Using VASP with HSE03, the band gap is calculated for candidates from 11 crystals that contain boron, one at a time, until one reaches 1.05 eV within 0.09 eV. The geometries used here are not relaxed with the same method as the properties. They come from an earlier relaxation with PBE. The table below lists the known mean atomic mass of each candidate.

```
candidate          mean atomic mass (u)
BSb (zinc blende)                 66.28
Al3GaB2As6 (Cm)                   51.82
Al2GaBN4 (Pm)                     23.82
InBAs2 (P3m1)                     68.87
InBN2 (P3m1)                      38.41
B4Sb3P (P-43m)                    54.94
BAs (zinc blende)                 42.87
Al2GaBP4 (Pm)                     32.30
LiBS2 (I-42d)                     20.47
Al3GaB2P6 (Cm)                    29.84
B4BiSbAs2 (P-42m)                 65.48
```

For crystals that contain boron, previous results indicate that the band gap is mostly smaller where the mean atomic mass is higher, and the search makes use of this.

First to be calculated is Al2GaBN4, with a band gap of 4.62 eV. Since the result is above the target, InBAs2 is chosen next for its higher mean atomic mass of 68.87 u. Its result is 0.00 eV. Linear estimate from the last two results: mean atomic mass about 58.63 u. Closest remaining candidate: B4Sb3P, at 54.94 u. Result: 1.23 eV. With the value above the target, a candidate with a higher mean atomic mass is needed, and B4BiSbAs2 (65.48 u) gives 1.03 eV. This is the crystal that was sought, and the search ends here.